Calculations with r2SCAN in VASP were used to establish at which pressure the mean nearest-neighbour distance of W4N3 (I4/mmm) comes to 2.130 Å, with a tolerance of 0.001 Å. No settings other than 0, 2, 4 and 8 GPa are accessible in the calculations.

The first setting tested was 8 GPa, giving 2.119 Å. It is known that pressure usually brings the atoms closer together. Because the current value is too low, 4 GPa was chosen next, and it yielded 2.124 Å.

A straight line through the last two runs reaches the target at about −0.8 GPa. The nearest available setting, 0 GPa, gave 2.130 Å. This lies within the tolerance, and the search was completed.